### Searching crystals of space group R-3m that contain molybdenum for a target density of states near the Fermi level

Which of 13 crystals of space group R-3m that contain molybdenum has a density of states near the Fermi level of 1.412 states/eV per atom, within 0.040 states/eV per atom? The density of states near the Fermi level is calculated with PBE in CP2K, one candidate at a time. All structures used here come from an earlier relaxation with PBEsol. For every candidate the mean atomic mass is known in advance. It is given in the table below.

| candidate | mean atomic mass (u) |
|---|---|
| TiTaW2Mo4 | 123 |
| WMo | 140 |
| TiMo | 72 |
| Ta4MoC5 | 88 |
| TiMoC2 | 42 |
| HfMoC2 | 75 |
| Ta2Mo3 | 130 |
| TaMo | 138 |
| CrMoC2 | 43 |
| ZrTaW2Mo4 | 128 |
| MoSiN2 | 38 |
| TaMo4 | 113 |
| In2FeCu4Mo | 79 |

Among crystals of space group R-3m that contain molybdenum, a higher mean atomic mass has mostly gone with a higher density of states near the Fermi level in earlier results. The search uses this to pick candidates. First calculated: TiMo, giving 1.223 states/eV per atom. Too low, so a higher mean atomic mass is wanted next. In2FeCu4Mo, with 79 u, gives 1.390 states/eV per atom. Since this lies within the tolerance, the search ends with this crystal.